## Tuning the Fermi velocity of RhMo (WC type) by strain along [11-20] under uniaxial stress

Target: a Fermi velocity of 4.76 ×10⁵ m/s for RhMo (WC type), within 0.01 ×10⁵ m/s. Setting: strain along [11-20] under uniaxial stress. Method: PBEsol in FLEUR MaX-R8.1. Calculations are available only at 0, +0.75, +1.5 and +2.25 %.

Run one uses +0.75 % and gives 4.89 ×10⁵ m/s. Too high so far. With one run, the way is unclear. We test 0 %, which gives 4.94 ×10⁵ m/s. Drawing a straight line through the last two results points to about +2.70 %. At the nearest setting, +2.25 %, the result is 4.76 ×10⁵ m/s. This is within the tolerance of the target, so the search stops.